### Biaxial strain in the (001) plane required for a target maximum atomic spin moment in FeNi (P4/mmm)

FeNi (P4/mmm): the biaxial strain in the (001) plane is sought at which the maximum atomic spin moment equals 2.498 μB within 0.009 μB. Runs use PBEsol in VASP. The available settings are limited to -1.5, -0.75, 0, +0.75 and +1.5 %.

First run, at +0.75 %: 2.588 μB.
Above target, direction not yet known. A second run at +1.5 % yields 2.602 μB.
Wrong direction. The next run, at 0 %, gives 2.561 μB.
From a straight line through the two latest results, the target is expected near -2.30 %. At -1.5 %, the nearest setting available, the result is 2.477 μB.
Target between -1.5 % and 0 %. Intermediate run at -0.75 %: 2.524 μB.
No setting meets the tolerance. The target 2.498 μB lies between the results of the neighbouring settings -1.5 % and -0.75 %, but neither is close enough. The closest is -1.5 %, at 2.477 μB. Linear interpolation between the two reaches the target at about -1.16 %.

The following table lists each of the runs above in the order in which they were carried out.

```
strain (%)  max. spin moment of an atom (μB)
0.75                                   2.588
1.5                                    2.602
0                                      2.561
-1.5                                   2.477
-0.75                                  2.524
```